Finding the share of C replaced by Ge that gives SnC (zinc blende) a chosen density

We want to find the share of C replaced by Ge at which SnC (zinc blende) has a density of 6.220 g/cm³, give or take 0.060 g/cm³. To get there we run PBEsol calculations in Quantum ESPRESSO. The list of possible settings is short: 0, 25, 50, 75 and 100 %. Nothing outside that list can be run.

Starting at 25 %, we get 6.490 g/cm³. That is too high, and from one run we can't tell which way to go. So we try 50 % as well, which gives 6.184 g/cm³.

Close enough, so no further runs are needed. An interpolation between the runs suggests that exactly 6.220 g/cm³ is reached at about 47.1 %.